For CoNi3Si8 (Cmmm), the task is to tune the strain along [010] under uniaxial stress until the volume per atom is 12.81 Å³ to within 0.01 Å³. The calculations were done with PBEsol in the unnamed code. Runs are limited to -0.8, 0, +0.8 and +1.6 %, and no other settings are available.

I started at 0 % and got 12.78 Å³.
The value so far is too low. Since stretching a crystal usually gives it more volume, the next setting to try is +0.8 %, which gave 12.81 Å³.
This one is inside the tolerance, which ends the search.